Selection of crystals of three elements by maximum zone-centre phonon frequency without LO shift

The search seeks, among 13 crystals of three elements, one with a maximum zone-centre phonon frequency without LO shift of 230.9 cm⁻¹ to within 20.0 cm⁻¹, calculating each candidate in turn with PET-MAD-S 1.6 in UPET 0.3.1.

From earlier calculations, the candidates have the following volumes per atom.

| candidate | volume per atom (Å³) |
|---|---|
| TaNb2C3 (P-3m1) | 11.268 |
| TiTaS2 (Imm2) | 15.102 |
| Pb6SeS5 (P-6m2) | 33.054 |
| RbInTe2 (I4/mcm) | 37.154 |
| Sr3SeS2 (P-3m1) | 28.667 |
| Ti2GaC (R-3m) | 13.629 |
| LaZnHg2 (Heusler) | 23.472 |
| Ge3TeSe2 (C2/c) | 23.986 |
| AlInCu (Fmmm) | 16.914 |
| TaVP2 (Pmm2) | 14.530 |
| LaPt2Sn (P4/mmm) | 21.427 |
| WSi3C4 (P3m1) | 10.877 |
| ZnSn5Se6 (R3) | 32.018 |

For crystals of three elements, earlier results indicate that the maximum zone-centre phonon frequency without LO shift mostly falls as the volume per atom rises: a larger volume per atom usually means a lower maximum zone-centre phonon frequency without LO shift. This informs the selection.

Starting with LaZnHg2, the result is 123.6 cm⁻¹.

Since the value is too low, LaPt2Sn follows, with its smaller volume per atom of 21.427 Å³. The result is 145.4 cm⁻¹.

The last two results, joined by a straight line, point to a volume per atom near 13.406 Å³. Among those left, Ti2GaC at 13.629 Å³ is closest, and it gives 626.9 cm⁻¹.

From the last two results, a linear estimate gives a volume per atom of about 20.042 Å³. The closest candidate left is AlInCu (16.914 Å³), which gives 247.2 cm⁻¹.

This crystal is therefore the one sought, and the search ends.